# Al2InAs2P (I-4m2): setting the mean nearest-neighbour distance by adjusting the biaxial strain in the (001) plane

The aim was a mean nearest-neighbour distance of 2.4447 Å for Al2InAs2P (I-4m2), within 0.0009 Å, by adjusting the biaxial strain in the (001) plane. All runs were LDA calculations in CP2K. We can run at -0.75, 0, +0.75 and +1.5 %, but not at anything in between or beyond those.

A first calculation at 0 % came out at 2.4380 Å. So far the value had come out too low. As stretching a crystal usually moves its atoms apart, the sensible next step was +0.75 %, and that run gave 2.4441 Å. That falls within the tolerance, so no further runs were needed.